Which biaxial strain in the (001) plane gives CsCdCl3 (cubic perovskite) a mean nearest-neighbour distance of 2.8885 Å, to within 0.0030 Å? Runs with PBE in ABINIT settle the question. You can run the calculation only at -3, -1.5, 0, +1.5 and +3 %.

Run one uses 0 % and returns 2.8828 Å.
So far the result is too low. We know that stretching a crystal usually moves its atoms apart. This tells us which side to search, and the next run uses +1.5 %, which gives 2.8897 Å.
That meets the target within the tolerance. The search ends here, after two runs.